**Setting the volume per atom of FePt (P4/mmm) through the biaxial strain in the (001) plane**

This section determines, by calculation with LDA in VASP, the biaxial strain in the (001) plane that gives FePt (P4/mmm) a volume per atom of 13.120 Å³ to within 0.010 Å³. At settings other than -1, -0.5, 0, +0.5 and +1 %, no runs could be done.

Starting at 0 %, one obtains 13.056 Å³. It is known that stretching a crystal usually gives it more volume. With the current value too low, the search therefore moves to +0.5 %, where the result is 13.121 Å³. The result therefore agrees with the target of 13.120 Å³ within the tolerance, and no further run is needed.